MoB (I4_1/amd): strain along [001] under uniaxial stress required for a target volume per atom

The strain along [001] under uniaxial stress is sought at which MoB (I4_1/amd) has a volume per atom of 11.066 Å³, within 0.008 Å³, using calculations with vdW-DF2 in VASP. Calculations are available only at 0, +1, +2 and +3 %.

Starting at +1 %, the result is 10.953 Å³.

It is known that stretching a crystal usually gives it more volume. As the current value is too low, the next run uses +3 % and gives 11.061 Å³. This lies within the tolerance, and the search ends after two runs.